In this exercise we ask at which volume per atom the pressure of HfC (CsCl type) reaches -15.7 GPa, within 0.4 GPa. We answer the question with PBE calculations in the unnamed plane-wave code. The set of possible settings is fixed: runs can be made at 10.985, 11.534, 11.647, 11.962, 12.185, 12.236, 12.45, 12.794, 13.06, 13.359 and 13.426 Å³, but not at any other value.

At 12.45 Å³, where we start, the calculation gives -3.8 GPa. Our current result is too high, and we know that a smaller volume means a higher pressure. This tells us which side of the range to search, and the next run, with 13.359 Å³, gives -14.8 GPa. A straight line through the last two runs reaches the target at about 13.433 Å³. The nearest available setting is 13.426 Å³, and it gives -15.9 GPa. This result is within the tolerance, which completes the search.